## PtIrSi2 (P2_1/m): the biaxial strain in the (100) plane needed for a target density

At which biaxial strain in the (100) plane does the density of PtIrSi2 (P2_1/m) reach 12.402 g/cm³, within 0.030 g/cm³? PBEsol calculations in VASP answer this. The accessible settings are limited to -1.5, -0.75, 0, +0.75 and +1.5 %.

At 0 %, the first run yields 12.683 g/cm³. The current value is too high, and stretching a crystal usually lowers its density. This points to +1.5 % as the next setting. It gives 12.415 g/cm³. This matches the target within the tolerance. The search ends here, after two runs.